Screening crystals of two elements for a specified bulk modulus

Problem: 10 crystals of two elements are candidates for a bulk modulus of 76.17 GPa, within 6.00 GPa. We calculate them one by one with PBEsol in VASP. Start from volume per atom, known for each candidate from earlier calculations.

```
candidate           volume per atom (Å³)
ZrCo3 (Cu3Au type)                 12.50
CdAu (CsCl type)                   18.35
LaY3 (Cu3Au type)                  31.82
CuAg (P3m1)                        14.20
VSi2 (I4/mmm)                      12.52
KNa3 (Fm-3m)                       43.26
HfTa (Cmmm)                        19.19
FeAs2 (Pnnm)                       14.70
LaO (rock salt)                    16.50
Y2S3 (P-3m1)                       22.55
```

Use the trend found earlier for crystals of two elements: a larger volume per atom mostly means a lower bulk modulus.

First, LaY3. Its bulk modulus comes out as 38.60 GPa.

To bring the value up, we choose a smaller volume per atom. Y2S3 has 22.55 Å³ and gives 72.62 GPa.

This is the one looked for. It agrees with 76.17 GPa within the tolerance.